Using LDA in Quantum ESPRESSO 7.5, we calculate the change in volume per atom of 9 oxygen-doped crystals that contain nitrogen one at a time until one reaches -0.4 %, within 0.1 %. Earlier calculations provide the distance to the site's neighbours for all of the candidates, summarised in the table that follows.

```json
[
  {"candidate": "Ta2CN", "crystal structure": "Pmma", "defect": "O-doped, cell of 32 atoms", "mean distance to neighbours (Å)": 2.26},
  {"candidate": "Si3N4", "crystal structure": "P31c", "defect": "O-doped, cell of 28 atoms", "mean distance to neighbours (Å)": 1.80},
  {"candidate": "GaInN2", "crystal structure": "P3m1", "defect": "O-doped, cell of 36 atoms", "mean distance to neighbours (Å)": 2.10},
  {"candidate": "GaIn2N3", "crystal structure": "P3m1", "defect": "O-doped, cell of 36 atoms", "mean distance to neighbours (Å)": 2.12},
  {"candidate": "AlIn3N4", "crystal structure": "P3m1", "defect": "O-doped, cell of 32 atoms", "mean distance to neighbours (Å)": 2.16},
  {"candidate": "GaAl3N4", "crystal structure": "P3m1", "defect": "O-doped, cell of 32 atoms", "mean distance to neighbours (Å)": 1.94},
  {"candidate": "ScAlInN3", "crystal structure": "P3m1", "defect": "O-doped, cell of 24 atoms", "mean distance to neighbours (Å)": 2.20},
  {"candidate": "YSc2N3", "crystal structure": "I4/mmm", "defect": "O-doped, cell of 30 atoms", "mean distance to neighbours (Å)": 2.32},
  {"candidate": "KWN2F", "crystal structure": "P4/mmm", "defect": "O-doped, cell of 30 atoms", "mean distance to neighbours (Å)": 1.88}
]
```

Among oxygen-doped crystals that contain nitrogen, a larger distance to the site's neighbours has mostly gone together with a smaller change in volume per atom in earlier results, and the search makes use of this. The search starts with O-doped GaAl3N4, whose change in volume per atom is found to be 1.0 %. This is too high, so a crystal with a larger distance to the site's neighbours is chosen next: O-doped YSc2N3, with a distance to the site's neighbours of 2.32 Å. It gives -0.4 %. The search thus ends with this crystal, which matches the target of -0.4 % within the tolerance. In total it took two runs.